Among 12 crystals of space group P3m1, the question is which has a basal-plane lattice thermal conductivity at 300 K of 10.8 W/(m K), within 1.0 W/(m K). To answer it, candidates are calculated in turn with r2SCAN in the unnamed code.

The mean atomic mass of each candidate is already known and is listed in the table below.

```
candidate    mean atomic mass (u)
In2SbAs                       107
MgCd5Te4Se2                   105
Zn5HgSe2S4                     68
AlGaBiP                        84
MgZn3Se2S2                     55
Zn3HgSe2S2                     77
Al2Ga4Sb3P3                    66
Ga3AlAs4                       67
AlGa5As2P4                     54
Ga3BiP2                        80
MgZn2Te3                       90
Zn6SeS5                        53
```

Within crystals of space group P3m1, the basal-plane lattice thermal conductivity at 300 K has mostly been lower where the mean atomic mass is higher, according to earlier results. This rule, limited to crystals of space group P3m1, steers the choice of candidates.

1. For MgZn3Se2S2, the first candidate, the calculated basal-plane lattice thermal conductivity at 300 K is 14.5 W/(m K).
2. The value is too high. A higher mean atomic mass should help, so Al2Ga4Sb3P3 (66 u) is next. Its result is 21.6 W/(m K).
3. This is a step in the wrong direction. For Al2Ga4Sb3P3 the mean atomic mass did not predict the result well, which shows that other factors matter too. The search goes on. Since the result lies above the target, we turn to a crystal with a higher mean atomic mass. This is AlGaBiP, at 84 u, and it gives 19.9 W/(m K).
4. That is too high, so the next candidate has a higher mean atomic mass: MgCd5Te4Se2, with 105 u. It gives 4.3 W/(m K).
5. A linear estimate through the last two results gives a mean atomic mass of about 96 u. Next is MgZn2Te3, with 90 u, the closest among the remaining candidates. The result is 11.3 W/(m K).

That is within the tolerance of the target, and this crystal is the one we wanted.